# Choosing the biaxial strain in the (100) plane for a wanted strain normal to the plane of GaInAsP (Pmm2)

Target: a strain normal to the plane of -0.57 % for GaInAsP (Pmm2), within 0.06 %. The biaxial strain in the (100) plane is varied in PBE+D3(BJ) runs with SIESTA. Calculations can be done at -1, -0.5, +0.5 and +1 % and at no other settings.

At -1 %, the first run gives 0.67 %. A crystal that is stretched in a plane usually gets thinner across it. With the current value too high, the next setting is +0.5 %, which yields -0.31 %. A straight line through the two latest runs hits the target at about +0.90 %. At +1 %, the nearest available setting, the result is -0.61 %. That is close enough to the target of -0.57 %, and the search stops after three runs.

The table lists every run from this page in the order it was made.

```
strain (%),normal strain (%)
-1,0.67
0.5,-0.31
1,-0.61
```